**Which of the crystals of space group I-4m2 has the wanted elastic constant C11**

Which of 13 crystals of space group I-4m2 has an elastic constant C11 of 83.24 GPa, within 5.00 GPa? The elastic constant C11 is calculated for one candidate at a time with SevenNet-0 in SevenNet 0.13.0. The formation energy of each candidate is known from earlier calculations. The table lists it.

```
candidate   formation energy (eV/atom)
TaAl2Ru                        -0.4766
Zn3Se2S                        -0.7448
Hg3Se2S                        -0.1794
TiMoC                          -0.6371
Si2Ge3Sn                        0.0262
AlGa2PN2                       -0.5074
TiAl2Ag                        -0.2416
AlGa2Sb2As                      0.0297
Cd3Se2S                        -0.6315
Ga5AsP4                        -0.4095
LaGdAs2O8                      -2.3908
InAgAu2                        -0.1375
In2BAs2P                        0.0332
```

For crystals of space group I-4m2, earlier results link formation energy and elastic constant C11. A higher formation energy usually comes with a lower elastic constant C11. The next candidate is chosen on this basis.

1. The first candidate is TiMoC. Its elastic constant C11 comes out at 455.25 GPa.
2. Since this exceeds the target, the search moves to a higher formation energy. AlGa2Sb2As has 0.0297 eV/atom and gives 46.75 GPa.
3. A straight line through the last two results puts the target at a formation energy of about -0.0299 eV/atom. Of the candidates left, Si2Ge3Sn is closest, at 0.0262 eV/atom. It gives 83.46 GPa.

Its value meets the target of 83.24 GPa. This is the crystal that was looked for.